At which pressure does the lattice parameter b of W2MoS9 (Cmmm) reach 15.41 Å, within 0.01 Å? This is answered by calculations with PET-OMAD-S in UPET. For this question, the available settings are 0, 0.5, 1 and 2 GPa only.

We begin at 0 GPa, which yields 15.55 Å. The current value is too high, and pressure usually shortens the lattice parameters. Accordingly, 1 GPa is chosen next. It gives 15.47 Å. The last two results, joined by a straight line, meet the target at about 1.75 GPa. At 2 GPa, the available setting closest to this, the result is 15.40 Å. Since this value is within the tolerance, no further run is needed. In total, the search took three runs.